Using MACE-MPA-0 in MACE 0.3.16, we searched for the biaxial strain in the (001) plane giving a volume per atom of 13.4 Å³ for BaTiO3 (cubic perovskite), to within 0.1 Å³. Runs were possible only at -0.8, 0, +0.8 and +1.6 %.

We started at +0.8 %, which gave 13.2 Å³. The value was too low. Since stretching a crystal usually gives it more volume, the next run used +1.6 %, which gave 13.4 Å³. This was within the tolerance, and the search ended after two runs.